At what biaxial strain in the (0001) plane does MoS2 (P6_3/mmc) have a mean nearest-neighbour distance of 2.407 Å, within 0.002 Å? This is determined by calculation, using LDA in SIESTA 5.4.2. Calculations can only be run at the following settings: -1.5, 0, +1.5 and +3 %.

A first calculation at -1.5 % yields 2.377 Å.

Because stretching a crystal usually moves its atoms apart, a value that is too low points towards +1.5 %. That setting is run next and yields 2.397 Å.

Drawing a straight line through the two most recent results puts the target near +3.0 %. At +3 %, the closest available setting, the result is 2.408 Å.

The result is within tolerance of the target of 2.407 Å, and the search closes here.

A complete record of the runs, in order of execution, is given in the table below.

```
strain (%)  mean nearest-neighbour distance (Å)
-1.5                                      2.377
1.5                                       2.397
3                                         2.408
```